**Dependence of the minimum direct gap of Lu2O3 (P-3m1) on biaxial strain in the (0001) plane**

This section finds, by HSE06@PBE calculations in GPAW, the biaxial strain in the (0001) plane at which the minimum direct gap of Lu2O3 (P-3m1) comes within 0.01 eV of 5.86 eV. Lattice parameters and atomic positions come from an earlier relaxation with PBEsol. Calculations are available only at -1.5, -0.75, 0, +0.75 and +1.5 %.

At 0 %, the calculation yields 5.81 eV.

The result lies below the target. To find out which way the value moves, a run at −0.75 % is made, giving 5.86 eV.

This meets the target within the tolerance. No further runs were made.